I looked for a crystal among 9 films with (11-20) faces whose electron affinity is 3.39 eV, allowing 0.06 eV either way, using PBE+D3 in SIESTA 5.4.2 on one candidate at a time. Before these calculations I relaxed the structures with PBE. For reference, here is the band gap of every candidate from earlier calculations.

| candidate | crystal structure | film | band gap (eV) |
|---|---|---|---|
| MgZnO2(11-20) | P3m1 | 4.9 Å | 2.270 |
| AlInCdO4(11-20) | R3m | 6.7 Å | 1.216 |
| AlInAs2(11-20) | R3m | 6.3 Å | 0.527 |
| AlInO3(11-20) | R3c | 10.4 Å | 1.724 |
| AlInP2(11-20) | R3m | 4.0 Å | 2.137 |
| AlIn4As4P(11-20) | R3m | 8.6 Å | 1.154 |
| Al2Ga2InSb5(11-20) | R3m | 6.7 Å | 0.174 |
| ZnHgTeS(11-20) | R3m | 4.3 Å | 2.079 |
| InGaZnO4(11-20) | R3m | 5.0 Å | 1.130 |

The choice is guided by earlier results for films with (11-20) faces, where a larger band gap has mostly come with a smaller electron affinity.

I start with Al2Ga2InSb5(11-20), which gives 4.43 eV. Too high, so I move to a larger band gap and pick AlIn4As4P(11-20) (1.154 eV). The result is 3.87 eV. Going by a straight line through the last two results, the target lies near a band gap of 1.994 eV. The closest remaining candidate is ZnHgTeS(11-20), at 2.079 eV, which gives 3.38 eV. This is the crystal I was looking for.